## Finding the biaxial strain in the (001) plane that gives BeIBr (Ima2) a chosen density

We want to know at which biaxial strain in the (001) plane the density of BeIBr (Ima2) reaches 3.96 g/cm³, within 0.01 g/cm³. We answer this with r2SCAN+D3(BJ) calculations in the unnamed plane-wave code. Runs are available at -3.6, -2.4, -1.2 and 0 % and at no other settings.

Starting at 0 %, we get a result of 3.85 g/cm³. The value obtained so far is too low. Since stretching a crystal usually lowers its density, the next run uses -2.4 %, which gives 3.96 g/cm³. This is within the tolerance, so the search is complete.